**Screening crystals of three elements by Debye temperature**

Which of 12 crystals of three elements has a Debye temperature of 632 K, within 20 K? Candidates are calculated one by one with MACE-MPA-0 in MACE 0.3.16.

Available beforehand: mean atomic mass for every candidate.

```
candidate     structure  mean atomic mass (u)
Ga3InP4              Cm                 55.99
LiTbBi     half-Heusler                124.95
MgGeN2            I-42d                 31.24
Hf2ZnO5            Cmcm                 62.79
GaIn6Sb7             R3                115.07
Ta2NbC3            Immm                 81.81
VW2Si6             Immm                 65.24
LiInSi     half-Heusler                 49.95
MgCd4O5            R-3m                 55.39
La3YN             Pm-3m                103.93
Li2TmIn         Heusler                 74.41
Li5TaSe5           C2/m                 55.50
```

Earlier results for crystals of three elements show that a higher mean atomic mass mostly comes with a lower Debye temperature. This guides the choice of candidate.

LiTbBi is run first and gives 184 K.

This lies below the target. A crystal with a lower mean atomic mass is tried next: LiInSi, at 49.95 u. The result is 314 K.

Result too low. Next candidate MgGeN2, mean atomic mass 31.24 u, lower than before. Result 620 K.

Target met. This crystal ends the search after three runs.